### YSc4N5 (I4/m): adjusting thickness of a film with (100) faces to reach a chosen mean nearest-neighbour distance

This search fixes the thickness of a film with (100) faces for which YSc4N5 (I4/m) reaches a mean nearest-neighbour distance of 2.153 Å, give or take 0.003 Å. Calculations: PBEsol, VASP. The only settings we can calculate are 3.6, 7.2, 10.8 and 14.4 Å.

The run at 3.6 Å gives 2.093 Å.

The first run sits at an end of the available settings and comes out too low. That leaves settings on one side only. Next is 10.8 Å, which gives 2.146 Å.

The last step goes the right way but not far enough. We move on to 14.4 Å and get 2.155 Å.

The result falls within the tolerance, and the search ends.